We have 9 crystals that contain oxygen. We want one with a Young's modulus of 183.7 GPa, give or take 6.0 GPa. Each candidate is calculated separately with SevenNet-0 in SevenNet 0.13.0. From earlier calculations, we already know the volume per atom of each candidate. Here they are.

| candidate | volume per atom (Å³) |
|---|---|
| Na2Sn2O3 (R-3m) | 18.567 |
| KBa4Sb3O (I4/mcm) | 37.310 |
| Sr2HfPbO6 (Fm-3m) | 14.934 |
| Li2Ta3NbAg2O12 (R3) | 11.989 |
| LaTiSO2 (P4/mmm) | 15.258 |
| TiZnO3 (R-3c) | 10.590 |
| Zn2CdCuO4 (Pm) | 13.295 |
| ZrHfGe2O8 (P2) | 12.621 |
| BaTiO2 (R3m) | 18.537 |

We can lean on earlier results for crystals that contain oxygen. In those, the Young's modulus is mostly lower where the volume per atom is larger. So we pick candidates with that in mind.

The first candidate is BaTiO2. Its Young's modulus comes out at 43.6 GPa.

We fell short. So we pick Li2Ta3NbAg2O12, which has a smaller volume per atom of 11.989 Å³. The result is 116.8 GPa.

Too low. We move to TiZnO3, whose volume per atom is smaller at 10.590 Å³. That gives 221.1 GPa.

Look at the window first. By our rule and the results, the volume per atom we want sits between 10.590 Å³ and 11.989 Å³. Now look at what is left to try. Nothing untried lands between those two values. The nearest result came from TiZnO3, with 221.1 GPa.